### Finding the biaxial strain in the (100) plane that gives GaFe2N3 (Imm2) a chosen volume per atom

Task: find the biaxial strain in the (100) plane at which GaFe2N3 (Imm2) has a volume per atom of 10.19 Å³, give or take 0.02 Å³. Each run uses PBE in VASP. Bear in mind that the runs are limited to -1.2, 0, +1.2 and +2.4 %.

To begin, we take +2.4 %. This yields 10.64 Å³. The result so far is too high. Physics gives a guide here: stretching a crystal usually gives it more volume. Following it, we choose 0 % and obtain 10.34 Å³. From the last two runs, a linear estimate gives roughly -1.2 %. The closest setting we can use is -1.2 %. There the value is 10.19 Å³. That is close enough to 10.19 Å³. The search stops after three runs.